MoN2 (P6_3/mmc): change in volume per atom against pressure

Search over pressure for MoN2 (P6_3/mmc). Goal: change in volume per atom = −2.85 % within 0.20 %. Runs: r2SCAN, VASP 6.6.1. Runs are available only at 5, 10, 15 and 20 GPa.

Initial setting 5 GPa, result −1.43 %. Result of the first run is above the target. That run already sat at the limit of the range, so the search can only move one way. 10 GPa gives −2.76 %. That meets the tolerance. No further runs needed.